# Search over share of Ni replaced by Co for a given density of Al7Ni5Pt2 (P2/m)

The question is which share of Ni replaced by Co brings the density of Al7Ni5Pt2 (P2/m) to 8.023 g/cm³, with a tolerance of 0.010 g/cm³. It is answered with BEEF-vdW calculations in VASP 6.6.1. Only the following settings can be computed: 0, 20, 80 and 100 %.

The search begins at 80 %, which gives 8.141 g/cm³. Too high so far. To find out which way to go, a second run is made at 0 %, with the result 7.981 g/cm³. The last two runs define a straight line that meets the target at about 21 %. Running at the nearest available setting, 20 %, gives 8.023 g/cm³. The result lies close enough to the target of 8.023 g/cm³, so no further run is needed.